Crystals that contain iridium screened for a prescribed degree of spin polarisation near the Fermi level

From a set of 12 crystals that contain iridium, a crystal with a degree of spin polarisation near the Fermi level of 45.9 %, allowing a deviation of 3.0 %, is to be found. Each candidate is calculated individually in GPAW at the PBEsol level. Relaxed structures from PBE served as input for the calculations reported here.

The mean atomic mass of each candidate is already known and is listed in the following table.

```
candidate   structure  mean atomic mass (u)
NiCu3Ir2        P-3m1                 105.6
MnAuIr2          Pmm2                 159.1
Mn3Al3Ir2       P-6m2                  78.8
FeNiIr2        P4/mmm                 124.7
Ba2LaIrO6       Fm-3m                  70.2
IrMoTe2Se2       P2/m                 116.9
NiCu2Ir          P3m1                  94.5
Co2NiIr          P3m1                  92.2
FePtIr6        P4/mmm                 175.5
NiCuIr           P3m1                 104.8
Fe2PdIr        P4/mmm                 102.6
Fe5Rh4Ir         P4/m                  88.3
```

Among crystals that contain iridium, earlier results show that the degree of spin polarisation near the Fermi level is mostly lower where the mean atomic mass is higher. The candidates are chosen with this in mind.

1. As the first candidate, IrMoTe2Se2 is calculated, and its degree of spin polarisation near the Fermi level comes out as 18.2 %.
2. This result is below the target, so a crystal with a lower mean atomic mass is taken next: Mn3Al3Ir2, whose mean atomic mass is 78.8 u. It gives 32.3 %.
3. The last result falls short of the target. A candidate with a lower mean atomic mass is therefore calculated: Ba2LaIrO6 (70.2 u), which yields 69.3 %.

The search was ended at this stage. According to the guiding rule and the values computed so far, a mean atomic mass between 70.2 u and 78.8 u would be required. None of the untried candidates has a mean atomic mass in that range. The closest value, 32.3 %, was obtained for Mn3Al3Ir2.